Finding the biaxial strain in the plane normal to [111] that gives CdTe (zinc blende) a chosen pressure

Calculations with PBEsol in the unnamed plane-wave code determine the biaxial strain in the plane normal to [111] that brings the pressure of CdTe (zinc blende) to 0.67 GPa within 0.08 GPa. Only the settings -2.08, -1.67, -1.25, -0.83, -0.42, +0.42, +0.83 and +2.08 % are available for runs.

At +2.08 % the value is -0.96 GPa. -0.42 % comes next, because the value is too low and stretching a crystal lowers the pressure in it. It yields 0.21 GPa. The last two runs, joined by a straight line, put the target near -1.40 %. At -1.25 %, the closest setting available: 0.62 GPa. The search is complete after three runs, as this result lies within tolerance.